# Finding the strain along [1-100] under uniaxial stress that gives Mo2SeS3 (P3m1) a target effective hole mass

To find the strain along [1-100] under uniaxial stress at which Mo2SeS3 (P3m1) has an effective hole mass of 0.76 mₑ (within 0.01 mₑ), I ran a series of PBE+D3(BJ) calculations in VASP 6.6.1. Calculations can only be run at the following settings: 0, +1.2, +2.4 and +3.6 %.

At 0 %, the calculation gives 0.79 mₑ. With the first run at the end of the available range giving a value that is too high, all remaining settings lie on one side of it. Of these, +1.2 % is tried next and gives 0.76 mₑ. The result is within the tolerance, which ends the search after two runs.